Screening films with (100) faces for a target net spin moment per atom

Goal: among 8 films with (100) faces, find one with a net spin moment per atom of 0.298 μB within 0.060 μB. The net spin moment per atom is computed with r2SCAN in the unnamed plane-wave code for one candidate after another. The crystal structures were relaxed beforehand with PBE. For each candidate, the density of states near the Fermi level is known from earlier calculations:

| candidate | crystal structure | film | DOS within 0.2 eV of the Fermi level (states/eV per atom) |
|---|---|---|---|
| Mn4Al2PbSb(100) | – | 10 Å, Pb at the surface | 0.604 |
| V2SO3(100) | – | 9 Å, S at the surface | 0.277 |
| Fe2Co5(100) | – | 8 Å, Fe at the surface | 0.733 |
| Fe3C(100) | – | 8 Å, Fe at the surface | 0.602 |
| TiFeB2(100) | Pmn2_1 | 7.5 Å | 0.499 |
| Ni2PdPt(100) | – | 9 Å, Pd at the surface | 0.924 |
| TiVO4(100) | Pmn2_1 | 8.7 Å | 0.164 |
| NbMnGe2Pb2(100) | – | 8 Å, Pb at the surface | 0.730 |

Among films with (100) faces, a higher density of states near the Fermi level has mostly gone with a larger net spin moment per atom in earlier results, so I chose the next candidate on that basis.

First run: Mn4Al2PbSb(100), giving 1.612 μB. That is too high, so the next candidate should have a lower density of states near the Fermi level. I chose V2SO3(100), whose density of states near the Fermi level is 0.277 states/eV per atom. It gives 0.336 μB. That is within tolerance of the target, so this is the crystal the search was for.